Finding the pressure at which K4ZnAs2 (R-3m) reaches a wanted volume per atom

This search targets a volume per atom of 34.63 Å³ (within 0.10 Å³) for K4ZnAs2 (R-3m), varying the pressure. All runs use PBEsol in SIESTA 5.4.2. Runs can be performed at 0, 0.5, 1 and 1.5 GPa, but not at any intermediate setting.

The first calculation, at 0 GPa, yields 35.50 Å³.

The value we have is too high, and pressure lowers the volume per atom. This places the next run at 0.5 GPa, which returns 34.58 Å³. This matches the target of 34.63 Å³ within the tolerance, so the search ends.